Finding the share of Zr replaced by V at which ZrB2 (P6/mmm) reaches a set Debye temperature

This search concerns ZrB2 (P6/mmm): which share of Zr replaced by V gives a Debye temperature of 1017.5 K, within 10.0 K? Each run is a PBEsol calculation in VASP. We can only run the calculations at 0, 33.3, 66.7 and 100 %.

At 0 %, the first result is 942.1 K. The value from the first run, made at the extreme setting, is too low. With only one direction left, we take 33.3 % next. The result is 963.4 K. The step helped but was too small. A run further along, at 66.7 %, gives 1018.4 K. That is within the tolerance, and the search ends after three runs. Interpolation between the runs puts the exact value of 1017.5 K at roughly 66.2 %.